To find a crystal with an electron affinity of 4.2 eV (tolerance 0.1 eV) among 8 films with (010) faces that contain bromine, we calculated candidates individually with PBE in VASP. The band gap of each candidate, known from earlier calculations, is listed in the following table.

```
candidate	crystal structure	film	band gap (eV)
CuTe2Br(010)	P2_1/c	12.0 Å	0.2
LaSeBr(010)	Pnma	4.5 Å	2.8
RbAuBr3(010)	C2/m	14.9 Å	0.9
Li2AgBr3(010)	C2/m	18.0 Å	2.5
Ca2BrF3(010)	–	8 Å, Br at the surface	2.4
CsPbBr3(010)	Pnma	7.0 Å	3.1
LiAg3Br4(010)	C2/m	6.1 Å	1.4
KScBr4(010)	Cmmm	10.6 Å	2.5
```

For films with (010) faces that contain bromine, earlier results indicate that the electron affinity is mostly smaller where the band gap is larger. This served as a guide in the search. The first candidate, RbAuBr3(010), gives an electron affinity of 5.5 eV. With the value above the target, we turned to Ca2BrF3(010), whose band gap is larger at 2.4 eV, giving 3.5 eV. Being too low, the value calls for a smaller band gap. For LiAg3Br4(010), with 1.4 eV, the result is 4.2 eV. The search among crystals stopped here, with the sought crystal identified after three runs.